We look for an effective electron mass of 0.289 mₑ, to within 0.020 mₑ, among 13 crystals that contain nitrogen, calculating the candidates one by one with PBE in VASP.

Before starting, we gather the band gaps of the candidates from earlier calculations, as shown in the table below.

```
candidate     structure  band gap (eV)
ScInN2            P-3m1          0.712
BaLi4N2        I4_1/amd          0.721
AlGa3In2N6         P3m1          0.465
Sr2ZnN2          I4/mmm          0.740
TiSnP2N6           Imm2          0.804
Ga3In2N5             C2          0.518
Ga3InN4              Cm          0.852
Sc2AlN3           I-4m2          2.091
Sc5Ga2InN8           P1          1.427
KLiSnN2           P-4m2          0.520
Y2ScAl2N5          C2/m          0.837
Mg4HfSi2SnN8         P1          2.321
Y4AlN5             C2/m          0.444
```

Among crystals that contain nitrogen, a larger band gap has mostly gone together with a larger effective electron mass in earlier results. This helps us decide which candidate to try.

For the first candidate, Mg4HfSi2SnN8, the calculation gives 0.343 mₑ. The value is too high. Sc2AlN3 has a smaller band gap, namely 2.091 eV, so it comes next, giving 0.669 mₑ. The result for Sc2AlN3 moved away from the target, against the rule of thumb, so the band gap is not all that counts. We carry on with the search. To bring the result down, we choose Ga3InN4, whose band gap is smaller at 0.852 eV. The calculation gives 0.102 mₑ. The straight line through the last two results meets the target at a band gap of about 1.261 eV, so Sc5Ga2InN8, with 1.427 eV, comes next. It gives 0.299 mₑ. With this result inside the tolerance, the search has found its crystal after four runs.